In this exercise, we look for the biaxial strain in the (001) plane at which TiMoN (I-4m2) has a density of 7.036 g/cm³, to within 0.006 g/cm³. The calculations use PET-OMat-S in UPET. The settings you can choose from are -1.6, -0.8, 0, +0.8 and +1.6 %, and nothing in between can be run.

The calculation at 0 % comes out at 7.069 g/cm³.

The current value is too high. We know that stretching a crystal usually lowers its density. That points to +0.8 % as the next setting, and it gives 7.054 g/cm³.

A linear estimate based on the last two runs points to about +1.76 %. We take the nearest available setting, +1.6 %, which gives 7.036 g/cm³.

That meets the target of 7.036 g/cm³ within the tolerance, and the search ends.

For reference, the following table collects every run from this section in the order they were done.

| strain (%) | density (g/cm³) |
|---|---|
| 0 | 7.069 |
| 0.8 | 7.054 |
| 1.6 | 7.036 |